The aim was to find which of 11 crystals of space group I-4 has an elastic constant C11 of 368.8 GPa, within 10.0 GPa. Candidates were calculated one after another using MACE-MPA-0 in MACE 0.3.16.

The following table reports, for each candidate, the formation energy obtained in earlier calculations.

```
candidate	formation energy (eV/atom)
Ga4InP5	-0.3797
Al2CuAgS4	-0.7788
Ga4InSb5	-0.1504
GaAuGeTe4	-0.1862
ScHf2TaO8	-3.4828
Si9Ge	0.0039
ZrHfTiSiO8	-3.3126
AgGeBO4	-1.6829
YTaSi2O8	-3.0500
LaTaSi2O8	-2.9977
AgSnBO4	-1.5826
```

In earlier results for crystals of space group I-4, crystals whose formation energy is higher mostly have a lower elastic constant C11. We rely on this trend when selecting candidates.

We started with GaAuGeTe4, which gave 36.4 GPa.

To raise the result, the next candidate needed a lower formation energy. ScHf2TaO8, with −3.4828 eV/atom, gave 372.7 GPa.

It is therefore the crystal that was looked for. The search required two runs.